**Which of the crystals of two elements has the wanted maximum zone-centre phonon frequency without LO shift?**

This search covers 15 crystals of two elements. The target is a maximum zone-centre phonon frequency without LO shift of 288.1 cm⁻¹, within 20.0 cm⁻¹. We run PET-MAD-S 1.6 in UPET 0.3.1 for one candidate at a time.

For each candidate, the mean nearest-neighbour distance is known from earlier work. Here are the values.

```
candidate    structure  mean nearest-neighbour distance (Å)
CsCl         CsCl type                               3.5845
Al6Ag              R-3                               2.8181
Li2Mg      cubic Laves                               2.9227
FeSi             P2_13                               2.2544
NbMo5           P4/mmm                               2.7402
ZnTe            P6_422                               2.6930
Ge3Sb4          P6_3/m                               2.6983
TaIr3       Cu3Au type                               2.7601
Cu2Rh        CdI2 type                               2.5511
In5Pb3            C222                               3.2083
CuAu            P4/mmm                               2.6966
Ge11Sn            P3m1                               2.4808
Al2Ni        CdI2 type                               2.4531
Zr3C2            P-3m1                               2.2937
SiC               Pmm2                               1.8349
```

This rule holds for crystals of two elements in earlier results: if the mean nearest-neighbour distance is larger, the maximum zone-centre phonon frequency without LO shift is mostly lower. It guides the search.

The search begins with Ge3Sb4, which gives 219.3 cm⁻¹. Too low. We move to a smaller mean nearest-neighbour distance and choose Cu2Rh, whose mean nearest-neighbour distance is 2.5511 Å. The result is 231.7 cm⁻¹. From the last two points, a straight line suggests a mean nearest-neighbour distance near 1.8816 Å. We take SiC, which has 1.8349 Å. The result is 947.1 cm⁻¹. A straight line through the last two results puts the target at a mean nearest-neighbour distance of about 2.4946 Å. Of the crystals left, Ge11Sn comes nearest, with 2.4808 Å. It gives 283.6 cm⁻¹. Ge11Sn meets the target with 283.6 cm⁻¹. We needed four runs in total.